Reaching a chosen uniaxial stress in Ba3SrTe4 (Pm-3m) by adjusting strain along [110] under uniaxial stress

The question here concerns Ba3SrTe4 (Pm-3m): what strain along [110] under uniaxial stress brings its uniaxial stress to −0.443 GPa, give or take 0.080 GPa? Calculations with MACE-MPA-0, carried out in MACE 0.3.16, provide the answer. The settings available for the runs are limited to -2, -1, +1 and +2 %.

We begin at +2 %, where the calculation yields 0.794 GPa.

The result up to this point is too high. It is known that more stretching needs more tensile stress, so the setting has to be shifted accordingly, and with −1 % the calculation gives −0.403 GPa.

This lies within the tolerance of the target, so the search ends here.